To find the biaxial strain in the (0001) plane that gives SnGeSiC (P3m1) a volume per atom of 19.835 Å³ within 0.040 Å³, I ran PBE calculations in the unnamed code. Runs are possible only at 0, +0.8, +1.6 and +2.4 %.

Run one, at 0 %: 19.050 Å³. The value so far is too low. Since stretching a crystal usually gives it more volume, the next run was +0.8 %, which gave 19.309 Å³. A linear estimate through the last two runs gives about +2.42 %. +2.4 % is the nearest setting there, with 19.837 Å³. The result is within the tolerance. The search is finished after three runs.